We look for the pressure at which Al4Ni2W3 (C222) has a density of 10.453 g/cm³ (to within 0.020 g/cm³), using PBEsol in VASP. Runs can be performed at 0, 2.5, 5 and 7.5 GPa, but not at any intermediate setting.

Starting at 0 GPa, we obtain 10.204 g/cm³. The result so far is too low. Since pressure raises the density, we move to 5 GPa, which gives 10.460 g/cm³. This matches the target of 10.453 g/cm³ within the tolerance, so the search ends. To hit 10.453 g/cm³ exactly, interpolation suggests a setting of about 4.86 GPa.